For TaW (CsCl type), the thickness of a film with (110) faces is varied until the density of states near the Fermi level comes to 0.800 states/eV per atom within 0.020 states/eV per atom. Method: WC, program: FLEUR. The calculations used structures previously relaxed with PBE. No settings other than 4.6, 6.9, 9.2 and 11.5 Å can be run.

Run 1, at 4.6 Å: 1.314 states/eV per atom. With the first value too high and the first setting already at the edge of the range, all remaining candidates lie on one side. The run at 9.2 Å followed, giving 0.839 states/eV per atom.

Not far enough yet. The next run is at 11.5 Å: 0.796 states/eV per atom. This falls within the tolerance, so no further settings were tried.